### Finding the biaxial strain in the (001) plane that gives Zr2TiPdSi4 (Pm) a target density

This workflow searches for the biaxial strain in the (001) plane that brings the density of Zr2TiPdSi4 (Pm) to 5.63 g/cm³ (tolerance 0.01 g/cm³). Each run is a PBE calculation in GPAW. The workflow supports runs at the following settings only: -3.6, -2.4, -1.2 and 0 %.

At 0 %, the initial run yields 5.57 g/cm³. At this point the result is too low. It is known that stretching a crystal usually lowers its density, so the search moves to -2.4 %, obtaining 5.64 g/cm³. That is within the tolerance of the target value, and no further runs are needed. For reference, interpolating between runs places exactly 5.63 g/cm³ at around -2.06 %.